The lattice parameter a of Si6SnC3 (Cm) depends on the pressure, and GFN1-xTB runs in tblite are used to find where it reaches 12.919 Å, within 0.006 Å. The set of permitted settings is limited to 0, 3, 6 and 9 GPa.

The search starts at 3 GPa, where the result is 12.999 Å. The result is too high, and because pressure usually shortens the lattice parameters, the search moves to 9 GPa. This run gives 12.923 Å. With this result inside the tolerance, the workflow finishes after two runs.